Runs with PBE+D3(BJ) in CP2K 2026.2 were used to locate the biaxial strain in its plane at which the maximum zone-centre phonon frequency without LO shift of Bi2Te3 (single layer) equals 154 cm⁻¹ to within 1 cm⁻¹. We can run the calculations at -1, 0, +1 and +2 % and at no other setting.

I started at 0 %, which gives 151 cm⁻¹.

The value is below the target. With a single point the direction is unknown, so I tried −1 % next, which gives 154 cm⁻¹. That result is within the tolerance of the target, which ends the search.